We want to know the biaxial strain in the (001) plane for which the mean nearest-neighbour distance of SrTi2PbO6 (Amm2) comes to 2.010 Å within 0.002 Å. Calculations with PBEsol, carried out in Quantum ESPRESSO, will tell us. The set of possible settings is fixed: runs can be made at -3, -2, -1 and 0 %, but not at any other value.

The first calculation, at 0 %, yields 2.025 Å. Our current result is too high, and we know that stretching a crystal usually moves its atoms apart. This tells us which side of the range to search, and the next run, with -2 %, gives 1.989 Å. The linear estimate based on the last two runs is about -0.8 %. Since -1 % is the nearest setting we have, we run there and find 2.011 Å. The result is within the accepted tolerance, so we can stop.